For Bi2Sb2Te3Se3 (C2/m), we search for the strain along [100] under uniaxial stress at which the density equals 7.06 g/cm³ within 0.01 g/cm³. All runs use PBEsol in VASP. Runs are possible at -3, -2, -1 and 0 %, and at no other setting.

A first run at −2 % returns 7.11 g/cm³.

We know that stretching a crystal usually lowers its density. With the current value too high, this points to −1 %, which yields 7.08 g/cm³.

A linear estimate puts the target at about −0.3 %. The closest available setting is 0 %, which yields 7.06 g/cm³.

The result meets the target 7.06 g/cm³ within the tolerance, and we stop here after three runs.